Which of 13 crystals that contain gallium reaches a minimum direct gap of 2.40 eV, within 0.10 eV? AM05 calculations in SIESTA test one candidate at a time. Relaxation of the structures was done earlier with r2SCAN, not with the method used here.

Each candidate's mean atomic mass is known beforehand and listed below.

\begin{tabular}{lrr}
\hline
candidate & structure & mean atomic mass (u) \\
\hline
Mg2GaIn3O8 & R-3m & 42 \\
Mg2Al3GaO8 & R-3m & 23 \\
AlGa5N6 & R3 & 38 \\
AlGaB2N4 & R3m & 22 \\
Ga5BN6 & R3 & 37 \\
ScGa5N6 & R3 & 40 \\
LiGaSiO4 & C2/m & 24 \\
Al4GaAsP4 & R3m & 38 \\
ZnAl3GaCdO8 & R3m & 33 \\
Al4GaSb5 & Imm2 & 79 \\
Sc2GaInO6 & R3 & 37 \\
AlGaIn3P5 & Imm2 & 60 \\
MgZn2GaInO6 & Pm & 40 \\
\hline
\end{tabular}

The choice is guided by earlier results for crystals that contain gallium: a higher mean atomic mass has mostly come with a smaller minimum direct gap.

1. The search starts with MgZn2GaInO6, which gives 1.11 eV.
2. Since the result falls short of the target, the next candidate is chosen with a lower mean atomic mass. This is AlGaB2N4, with a mean atomic mass of 22 u, and its calculation yields 3.73 eV.
3. Linear estimate: a mean atomic mass of about 31 u. Nearest remaining candidate ZnAl3GaCdO8 (33 u), result 2.95 eV.
4. To come down, the next choice is AlGa5N6, whose mean atomic mass of 38 u is higher. It gives 2.36 eV.

The result meets the target of 2.40 eV, which ends the search with this crystal.